# Screening crystals with the Heusler structure for a chosen Fermi velocity

Target: a Fermi velocity of 4.260 ×10⁵ m/s (tolerance 0.300 ×10⁵ m/s) among 11 crystals with the Heusler structure. I run LDA in VASP on one candidate after another. Earlier calculations give the following volume per atom for the candidates:

```
candidate  volume per atom (Å³)
Mg2CdAg                    18.2
MnCrGa2                    12.3
TiNi2B                     10.0
Al2CoPt                    12.6
MnGa2Co                    11.5
Li2AuBi                    16.9
TiAlW2                     14.9
Li2AgSb                    16.1
LiPdSn2                    18.1
LiIn2Pt                    16.8
Ni2AuSn                    13.9
```

I go by a trend from earlier results for crystals with the Heusler structure: the ones with a larger volume per atom mostly also have a higher Fermi velocity.

For MnCrGa2, the first candidate, the Fermi velocity is 3.122 ×10⁵ m/s. That is below the target. I move to a larger volume per atom and take Al2CoPt (12.6 Å³), which gives 4.118 ×10⁵ m/s. This is the crystal sought. Search finished after two runs.